Here we search for the biaxial strain in the (0001) plane that brings the maximum zone-centre phonon frequency without LO shift of Si3Ge (R3m) to 475.0 cm⁻¹, to within 2.0 cm⁻¹. Each trial is a calculation with PBEsol in VASP. Only -1.5, -0.75, 0, +0.75 and +1.5 % are available as settings for the runs, and any answer must be chosen from among them.

At 0 %, the starting point of the search, the result is 491.1 cm⁻¹. The value is above the target. Since one run does not show the direction, we try -1.5 % next and get 505.8 cm⁻¹. From a linear estimate based on the latest two runs, the target should be reached at about +1.64 %. We choose +1.5 % as the nearest setting and obtain 475.4 cm⁻¹. This is close enough to 475.0 cm⁻¹ to count as a match, so no further runs are needed. In total we made three runs.

The table below lists every run described above, in the order in which we carried them out.

```
strain (%),"max. phonon at Γ, no LO shift (cm⁻¹)"
0,491.1
-1.5,505.8
1.5,475.4
```